Which of 14 crystals of four elements reaches an elastic constant C33 of 385.3 GPa, within 20.0 GPa? To answer this, I computed the elastic constant C33 of one candidate at a time with PET-OMAD-S in UPET 0.3.1.

Earlier calculations provide the mean nearest-neighbour distance for each of the candidates. These values are collected in the table below.

| candidate | structure | mean nearest-neighbour distance (Å) |
|---|---|---|
| Al2InBSb4 | P3m1 | 2.5389 |
| Si4Ge3Pb2C3 | P3m1 | 2.1580 |
| CsKMgTe2 | P-4m2 | 3.1757 |
| Nb2V2WC5 | R-3m | 2.1355 |
| Mg2AlAgSe4 | I-42m | 2.4685 |
| TiWSi2C4 | P3m1 | 1.9247 |
| PtSn3SeS7 | R3m | 2.4733 |
| CaZnGaPt | R3m | 2.6383 |
| Ca4In4SbAs3 | R3m | 2.8599 |
| Ta4NbVN6 | P-6 | 2.0625 |
| Si3Ge3PbC | P3m1 | 2.2504 |
| YMg2PC | P4mm | 2.3007 |
| Zr2Si4Ge3C3 | P3m1 | 2.1271 |
| SnPb4Te4Se | R3m | 3.1498 |

For crystals of four elements, previous results indicate that the elastic constant C33 is mostly lower when the mean nearest-neighbour distance is larger. This guided my selection. I began with Mg2AlAgSe4 and found an elastic constant C33 of 63.2 GPa. With the result too low, I selected TiWSi2C4, which has a smaller mean nearest-neighbour distance of 1.9247 Å. It yielded 398.3 GPa. With this result inside the tolerance, I identified this crystal as the one sought.